The aim is to find the strain along [001] under uniaxial stress at which the uniaxial stress of MoSiGe (Cmmm) equals 6.2 GPa to within 0.8 GPa. Calculations were performed with PBE in GPAW. The computed settings are restricted to -2.4, -1.2, +1.2 and +2.4 %.

A first run was made at +1.2 %. It gives 4.3 GPa.

The result is too low. The side of the next step is fixed by the fact that more stretching needs more tensile stress, and the run at +2.4 % gave 8.3 GPa.

Between the adjacent settings +1.2 % and +2.4 % the result passes the target of 6.2 GPa, but at neither setting is it within the tolerance. The best available setting is +1.2 % (4.3 GPa). Interpolating linearly gives approximately +1.8 %.